### Searching among crystals of three elements for a crystal with a chosen formation energy

The aim is to find which of 15 crystals of three elements has a formation energy of -0.846 eV/atom, within 0.100 eV/atom, calculating one candidate at a time with LDA in VASP.

Listed here is volume per atom for the candidates, as found in earlier calculations.

```
candidate  structure  volume per atom (Å³)
Hf2Al3Ni        R-3m                  15.5
In2Ni8Se      P4/mmm                  12.3
CdCu2O4       I4_1/a                  10.3
NbAlN2         P-3m1                   9.3
TiTaN2         P-6m2                   9.7
CuBSe2         I-42d                  16.2
Al5AsP4          R3m                  20.6
CuScO2          R-3m                  12.2
Cd2TeSe          R3m                  30.2
ZrGeO4          R-3m                   9.8
In2Cu3Ag3         Pm                  15.2
Hg6TeSe5          R3                  29.0
HfTa2C3       I4/mmm                  11.2
HfSnO4        P2_1/m                  11.1
Mn3GaN         Pm-3m                  10.1
```

The choice of candidates draws on earlier results for crystals of three elements, in which those with a larger volume per atom mostly show a higher formation energy.

Starting with In2Ni8Se, the calculation gives -0.141 eV/atom. Since the result is too high, TiTaN2 is chosen next for its smaller volume per atom of 9.7 Å³, and it gives -1.820 eV/atom. From the last two results, a straight line points to a volume per atom of about 11.2 Å³. Closest to that is HfTa2C3, with 11.2 Å³, which gives -0.803 eV/atom. Here the result is within the tolerance around the target -0.846 eV/atom, so this is the crystal sought.